To determine which of 11 crystals of space group P1 has an effective hole mass of 1.8 mₑ (tolerance 0.1 mₑ), successive PBEsol calculations were performed in VASP, one candidate at a time. Prior calculations have established the band gap of all the candidates, and we summarise them as follows.

\begin{tabular}{lr}
\hline
candidate & band gap (eV) \\
\hline
AlGa2As2P & 1.19 \\
Al5InAs3P3 & 1.36 \\
Li6Sb2SeS5 & 1.94 \\
Ti2SiGeN4O2 & 2.48 \\
Mg2Ag4Ge2Te5S3 & 0.40 \\
HfSiGe2N4O2 & 3.06 \\
Zn10Te3SeS6 & 1.49 \\
CaMgGe4O10 & 2.59 \\
Mg4Si3GeN8 & 3.68 \\
Si10Ge5Sn & 0.36 \\
TeH2O3 & 3.25 \\
\hline
\end{tabular}

For crystals of space group P1, previous calculations indicate that those with a larger band gap mostly also have a larger effective hole mass, and the next candidate was chosen on this basis.

1. The search started with CaMgGe4O10, yielding 3.9 mₑ.
2. Since the value was too high, AlGa2As2P was calculated next, its band gap of 1.19 eV being smaller. The result was 0.2 mₑ.
3. Linear estimation from the two most recent results points to a band gap of about 1.80 eV. Among the remaining crystals, Li6Sb2SeS5, with 1.94 eV, is closest and gave 1.0 mₑ.
4. A linear estimate based on the two latest results puts the target near a band gap of 2.69 eV. The nearest remaining candidate is Ti2SiGeN4O2, with 2.48 eV, which yielded 1.8 mₑ.

As the value lies within the tolerance, this is the crystal sought, found after four runs.